To find the pressure that gives TiAl6Ni (C2/m) a mean nearest-neighbour distance of 2.5910 Å (within 0.0020 Å), I ran VASP with r2SCAN at several settings. The calculations can only be done at 0, 2.5, 5 and 10 GPa, so those are the values to pick from.

I started at 0 GPa. That gave 2.6157 Å. The value so far is too high. We know that pressure usually brings the atoms closer together. So I tried 2.5 GPa next. It gives 2.6031 Å. A straight line through the two latest results hits the target near 4.9 GPa. The nearest setting is 5 GPa, and there the result was 2.5901 Å. This lies within the tolerance of the target. The search took three runs.